# Screening of point defects in crystals that contain sulfur by change in volume per atom

The aim is to find, among 16 point defects in crystals that contain sulfur, one with a change in volume per atom of 2.3 % within 0.2 %. Candidates are calculated one after the other with PET-OMAD-S+D3(BJ) in UPET 0.3.1.

The table below lists the distance to the site's neighbours of each candidate from earlier calculations.

| candidate | crystal structure | defect | mean distance to neighbours (Å) |
|---|---|---|---|
| MoS2 | P6_3/mmc | 12.5% Nb, +1% biaxial strain in the (0001) plane | 2.424 |
| Cd5Se2S3 | I-4m2 | 20% Ag | 2.479 |
| W4SeS7 | P3m1 | P-doped, cell of 48 atoms | 2.437 |
| Mo2SeS3 | Pmn2_1 | N-doped, cell of 24 atoms | 2.018 |
| Zn6Se5S | Cm | N-doped, cell of 24 atoms | 1.942 |
| WS2 | P6_3/mmc | Te-doped, cell of 24 atoms | 2.683 |
| W3MoS8 | Imm2 | Re-doped, cell of 24 atoms | 2.375 |
| Zn2SeS | R3m | Mg-doped, cell of 28 atoms | 2.450 |
| MoSeS | P-6m2 | Cl-doped, cell of 24 atoms | 2.461 |
| CuInS2 | I-42d | As-doped, cell of 32 atoms | 2.557 |
| Mo4Se5S3 | P3m1 | 11.1% P | 2.432 |
| Cd2SeS | R-3m | Cl-doped, cell of 28 atoms | 2.841 |
| GaS | R-3m | Zn-doped, +2.4% biaxial strain in the (0001) plane, cell of 28 atoms | 2.376 |
| Bi2Sb2Se3S3 | R3m | Cl-doped, cell of 30 atoms | 3.055 |
| LiSbS2 | C2/c | 12.5% Sn, +0.5% biaxial strain in the (100) plane | 2.711 |
| WMo3S8 | P-6m2 | 12.5% Br | 2.613 |

Earlier results for point defects in crystals that contain sulfur show that those with a larger distance to the site's neighbours mostly have a larger change in volume per atom. This trend guides the choice of candidates.

A first calculation for Te-doped WS2 gives 3.4 %. This is too high, so a crystal with a smaller distance to the site's neighbours is next: As-doped CuInS2, with a distance to the site's neighbours of 2.557 Å. It gives 1.5 %. From a straight line through the two latest results, the target corresponds to a distance to the site's neighbours of roughly 2.610 Å. Among the remaining crystals, WMo3S8 with 12.5% Br (2.613 Å) is closest. Its result is 2.2 %. The crystal matches the target value 2.3 % within the tolerance, which ends the search.